Locating the pressure at which Al2AsP (R3m) attains a target mean nearest-neighbour distance

Calculations with r2SCAN, performed in GPAW, are used to determine the pressure at which the mean nearest-neighbour distance of Al2AsP (R3m) equals 2.346 Å to within 0.002 Å. Calculations are available only at the following settings: 0, 1.5, 3 and 6 GPa.

Starting at 0 GPa, one obtains 2.396 Å. The result up to this point is too high. Given that pressure usually brings the atoms closer together, the setting 3 GPa is examined next. It gives 2.370 Å. A linear estimate from the two latest runs gives approximately 5.8 GPa. The nearest available setting is 6 GPa, where the result is 2.347 Å. The result lies within the tolerance, so the search is concluded.